# Finding the thickness of a film with (111) faces that gives TiGa3 (Cu3Au type) a chosen density of states near the Fermi level

This record follows a search for the thickness of a film with (111) faces that brings the density of states near the Fermi level of TiGa3 (Cu3Au type) to 0.9 states/eV per atom, within 0.1 states/eV per atom. All runs used WC in GPAW. All crystal structures were first relaxed with r2SCAN, and the calculations were then done on those structures. Calculations are available only at the following settings: 4.5, 6.8, 9.1 and 11.4 Å.

We start at 9.1 Å, which gives 0.4 states/eV per atom.

Too low. Since one point says nothing about the direction, we make a second run at 11.4 Å, which gives 0.3 states/eV per atom.

This step took us away from the target, so we go to the other side, to 4.5 Å. The result is 0.9 states/eV per atom.

With this result the target of 0.9 states/eV per atom is met, and the search ends.

Here are all the runs from this section, in the order they were made.

\begin{tabular}{lr}
\hline
thickness (Å) & DOS within 0.2 eV of the Fermi level (states/eV per atom) \\
\hline
9.1 & 0.4 \\
11.4 & 0.3 \\
4.5 & 0.9 \\
\hline
\end{tabular}